# Finding the number of layers at which MoS2 (P6_3/mmc) has the electron affinity we want

The goal is an electron affinity of 4.43 eV for MoS2 (P6_3/mmc), within 0.01 eV. We look for the number of layers that gives it. The runs use LDA in PySCF. Before these calculations, the crystal structures had been relaxed. The method for that was PBE+D3(BJ). There are runs at 1, 2, 3 and 5 layers. Those are the only settings we can use.

The first run is at 5 layers. It gives 4.49 eV. With the extreme setting yielding an excessive value in the first run, the remaining candidates all lie on a single side. The subsequent calculation at 3 layers returns 4.42 eV. This is close enough to 4.43 eV. We are done, after two runs.